## Finding the thickness of a film with (110) faces that gives InN (zinc blende) a target minimum direct gap

This workflow looks for the thickness of a film with (110) faces that brings the minimum direct gap of InN (zinc blende) to 0.45 eV, with a tolerance of 0.05 eV. The calculations use r2SCAN in VASP 6.6.1. Calculations are possible at 3.5, 7.1, 10.6 and 14.1 Å. Settings in between these values are not covered.

The first run, at 3.5 Å, gives 1.35 eV.

Because the first run was made at an extreme setting and came out too high, every remaining choice lies on one side of it. The workflow therefore moves to 7.1 Å, and this run returns 0.81 eV.

The last step helped without going far enough, so the search goes on to 14.1 Å. There the result is 0.44 eV.

That is close enough to the target of 0.45 eV, and the search stops after three runs.